Runs with r2SCAN in the unnamed plane-wave code are used to find the share of N replaced by B that brings the lattice parameter b of Ti5C2N3 (C2/m) to 3.0250 Å, within 0.0020 Å. The choice is limited to 0, 4.76, 11.11 and 16.67 %, since runs are possible only there.

The first run, at 11.11 %, gives 3.0303 Å. The result lies above the target, and one run cannot tell which way to move. Trying 4.76 % gives 3.0213 Å. Between 4.76 % and 11.11 % no further setting exists, although the target of 3.0250 Å falls between their results. Neither is close enough. 4.76 % comes closest, at 3.0213 Å, and a straight line through both results reaches the target at roughly 7.4 %.